# Determination of the strain along [010] under uniaxial stress at which ScNbFe2Mo2 (Imm2) attains a prescribed density of states near the Fermi level

The following question is considered: at which strain along [010] under uniaxial stress is a density of states near the Fermi level of 1.110 states/eV per atom obtained for ScNbFe2Mo2 (Imm2), within 0.005 states/eV per atom? It is answered by calculations with PBEsol in VASP. The settings open to calculation are restricted to -1, -0.5, 0, +0.5 and +1 %.

A value of 1.058 states/eV per atom results from the first run, at 0 %. The value obtained is too low. To establish which way to go, a further run is carried out at -0.5 %, which yields 1.082 states/eV per atom. A linear estimate from the last two runs places the target at about -1.08 %. The run is therefore made at -1 %, the nearest available setting, and yields 1.107 states/eV per atom. The tolerance is thereby met, and no further runs are needed.